## The hunt for a set minimum direct gap among films with (100) faces

The search here runs through 8 films with (100) faces, looking for a minimum direct gap of 1.72 eV within 0.08 eV. Each candidate is calculated in turn with PBEsol, using VASP. For every candidate, the mean nearest-neighbour distance is known from previous calculations:

```
candidate        crystal structure    film  mean nearest-neighbour distance (Å)
BaSrHfTiO6(100)                I-4   8.5 Å                                 2.05
AlGaInSb3(100)                Imm2   4.4 Å                                 2.65
In2Te5(100)                   I4/m   8.0 Å                                 2.77
AlGaO3(100)                   C2/m  17.7 Å                                 1.81
Sr2TiSnO6(100)                I4/m   5.6 Å                                 2.01
BaSrO4(100)                 Pmn2_1  10.1 Å                                 1.85
Ga2In3P5(100)                I-4m2   8.0 Å                                 2.43
AlGa4P5(100)                 I-4m2   3.9 Å                                 2.29
```

Among films with (100) faces, a larger mean nearest-neighbour distance has mostly gone together with a smaller minimum direct gap in earlier results, and that pattern guides the search. First up is BaSrO4(100), with a result of 2.55 eV. Above the target, then. Next in line is AlGa4P5(100), chosen for its larger mean nearest-neighbour distance of 2.29 Å, and it gives 1.95 eV. A straight line through the last two results puts the target at a mean nearest-neighbour distance of about 2.46 Å. Of the candidates left, Ga2In3P5(100) comes nearest (2.43 Å), and it gives 1.27 eV. After three runs, the search ends without a match. Judging by the results so far and the rule that steered the search, the crystal being sought should have a mean nearest-neighbour distance between 2.29 Å and 2.43 Å, yet none of the untried candidates falls in that range. The nearest result came from AlGa4P5(100), at 1.95 eV.